### Searching among crystals of three elements for a chosen effective electron mass

Task: among 13 crystals of three elements, locate one whose effective electron mass lies within 0.1 mₑ of 1.4 mₑ. Each candidate gets its own r2SCAN calculation in VASP 6.6.1. The table lists the minimum direct gap of every candidate, taken from earlier calculations.

```
candidate  structure  minimum direct gap (eV)
SrAg2Se2       P-3m1                     0.97
Na2SnCl6       Fm-3m                     2.89
Lu4Ti3O12        R-3                     3.13
MgZn3O4         Pmm2                     1.71
YGaN2           R-3m                     2.38
Rb2GeF6        Fm-3m                     7.23
VBO4             I-4                     3.27
B2TeC          I-42d                     0.55
NaTlS2          R-3m                     1.22
AlPO4         P3_121                     6.63
Hf2GeO6         C222                     5.09
ScSbO3           R-3                     3.34
BaBe2P2       I4/mmm                     0.59
```

For crystals of three elements, earlier results link a larger minimum direct gap to a larger effective electron mass in most cases. That guides which candidate comes next.

VBO4 goes first, with an effective electron mass of 2.7 mₑ. The result lies above the target. Next is B2TeC, whose minimum direct gap is smaller (0.55 eV), and it yields 0.3 mₑ. Linear estimate: a minimum direct gap of about 1.80 eV. Nearest remaining candidate: MgZn3O4 (1.71 eV). Result: 0.2 mₑ. Against expectation, MgZn3O4 takes us further from the target. Clearly the minimum direct gap is not the only factor. We carry on. Since the value is too low, we try Lu4Ti3O12, which has a larger minimum direct gap (3.13 eV). Result: 1.5 mₑ. This crystal is the one the search looks for, so it stops here.